You vary the pressure for HfC (rock salt) until its volume per atom comes to 12.11 Å³ within 0.04 Å³. The calculations run in the unnamed plane-wave code with r2SCAN. You can run the calculation only at 0, 4, 8 and 16 GPa.

Run one uses 0 GPa and returns 12.49 Å³. So far the result is too high. We know that pressure lowers the volume per atom. This tells us which side to search, and the next run uses 4 GPa, which gives 12.30 Å³.

A linear estimate from the last two runs points to about 8.0 GPa. You take the closest setting, 8 GPa, and get 12.11 Å³. This lies within the tolerance, so the search stops.